## Which of the crystals that contain carbon has the wanted effective hole mass

Which of 8 crystals that contain carbon has an effective hole mass of 0.6 mₑ, within 0.1 mₑ? The effective hole mass is calculated with LDA in SIESTA 5.4.2, one candidate at a time. These calculations start from structures relaxed with r2SCAN. Earlier calculations already give the minimum direct gap of each candidate. The table below lists them.

| candidate | minimum direct gap (eV) |
|---|---|
| Si5SnC6 (R3) | 2.563 |
| SrCaC2O6 (Pmc2_1) | 4.686 |
| Si6SnC7 (R3m) | 2.349 |
| ZrSiC2 (P3m1) | 0.911 |
| HfSiC2 (P6_3mc) | 1.074 |
| ZrSiC2 (P6_3mc) | 0.666 |
| SnC (P6_3mc) | 1.139 |
| GeC3O8 (C2) | 4.236 |

Among crystals that contain carbon, a larger minimum direct gap usually goes with a larger effective hole mass. The search uses this as a guide.

Starting with HfSiC2, we get 0.4 mₑ. The result falls short. We turn to a crystal with a larger minimum direct gap: SnC, at 1.139 eV. Its result is 0.2 mₑ. With SnC, the value went the wrong way. The minimum direct gap clearly does not tell the whole story. We continue. With the result too low, the search moves to Si6SnC7, whose minimum direct gap of 2.349 eV is larger, and obtains 0.6 mₑ. That result is close enough to the target of 0.6 mₑ. The search ends with this crystal.